The target is a longitudinal speed of sound of 7.64 km/s for YScGaN3 (P3m1), within 0.03 km/s. The setting to vary is the biaxial strain in the (0001) plane. Each run uses PBEsol in Quantum ESPRESSO. The available settings are -2.25, -1.5, -0.75 and 0 %, and no others.

Start at 0 %. The result is 7.19 km/s. Run one used an end setting and came out too low. That leaves settings on one side only. Next is -0.75 %, which gives 7.38 km/s. From the last two runs, a straight line puts the target at about -1.78 %. The nearest setting is -1.5 %. There we get 7.55 km/s. The last step helped, but more is needed. So the next run is at -2.25 %. It gives 7.71 km/s. The search ends without a match. 7.64 km/s falls between the results of the neighbouring settings -2.25 % and -1.5 %, but neither is within the tolerance. The closest is -2.25 %, at 7.71 km/s. Interpolating in a straight line gives about -1.92 %.